Which of 11 crystals that contain oxygen has a band gap of 1.78 eV, within 0.20 eV? The band gap is calculated for one candidate at a time with PBE+D3(BJ) in GPAW 26.7.0. The structures used here come from an earlier relaxation with PBEsol.

For each candidate, the mean atomic mass is known in advance, as listed below.

```
candidate               mean atomic mass (u)
Ba2SbAsO6 (P4/mmm)                        57
Ba4BiSb2AsO12 (I4/mmm)                    63
AlPO4 (P2_1)                              20
AlPO4 (P3_121)                            20
In2SiGeO7 (Cm)                            40
SiO2 (P1)                                 20
Sb2PClO (P4/nmm)                          65
Sn2PbO3 (P2_1/m)                          82
K2Ag2SiGeO6 (C2)                          41
Cu2O (R-3m)                               48
CdO (wurtzite)                            64
```

Among crystals that contain oxygen, a higher mean atomic mass has in earlier results mostly gone together with a smaller band gap. The search draws on this tendency.

The search starts with In2SiGeO7. The result is 2.57 eV.

This is too high, so a crystal with a higher mean atomic mass comes next. It is Cu2O, with a mean atomic mass of 48 u, and it gives 1.17 eV.

Through the two latest results we draw a straight line, which meets the target near a mean atomic mass of 45 u. We take K2Ag2SiGeO6, with 41 u, and obtain 1.31 eV.

After three runs, the search has not found the wanted crystal. The results and the guiding rule place its mean atomic mass between 40 u and 41 u, with 1.78 eV as the aim. No untried candidate falls in this interval. The nearest value came from K2Ag2SiGeO6, with 1.31 eV.